## Tuning the mean nearest-neighbour distance of AlNi (CsCl type) by biaxial strain in the (110) plane

At which biaxial strain in the (110) plane does the mean nearest-neighbour distance of AlNi (CsCl type) come to 2.45 Å, within 0.01 Å? We answer this with PBE calculations in VASP. Calculations are available only at -3, -2, -1 and 0 %.

The first run, at 0 %, gives 2.50 Å. The value so far is too high. Since stretching a crystal usually moves its atoms apart, the next run used -2 %, which gave 2.45 Å. The result meets the target of 2.45 Å within the tolerance, ending the search after two runs.